Ni4SiGe3 (Pm): adjusting biaxial strain in the (001) plane to reach a wanted density

For Ni4SiGe3 (Pm), we look for the biaxial strain in the (001) plane that brings the density to 7.861 g/cm³, allowing a tolerance of 0.009 g/cm³. Each run is a calculation with PET-OMAD-S in UPET. The calculations are limited to a fixed set of settings, namely -1, 0, +1 and +2 %, and no values in between are available.

A first run at 0 % yields 7.808 g/cm³. The value so far is too low. Since stretching a crystal usually lowers its density, the next setting should lie on the side this indicates, and so we take −1 %, which gives 7.866 g/cm³.

The result is close enough to the target of 7.861 g/cm³, and no further runs are needed. If we interpolate between the runs, the value of exactly 7.861 g/cm³ falls near −0.91 %.